For Ga2AsP (R3m), the strain along [0001] under uniaxial stress was sought at which the minimum direct gap equalled 0.50 eV to within 0.01 eV. All runs used PBEsol+SOC in GPAW 26.7.0. All calculations used structures previously relaxed at the PBE level. No runs could be made outside the settings 0, +0.8, +1.6 and +2.4 %.

The starting point was 0 %. The result was 0.62 eV. The search started from an end setting, where the value was found to be too high. This left settings on one side only. +1.6 % followed and yielded 0.49 eV. This satisfied the target value, 0.50 eV, within the tolerance. The search was stopped after two runs. For reference, interpolating between the runs gave about +1.477 % for exactly 0.50 eV.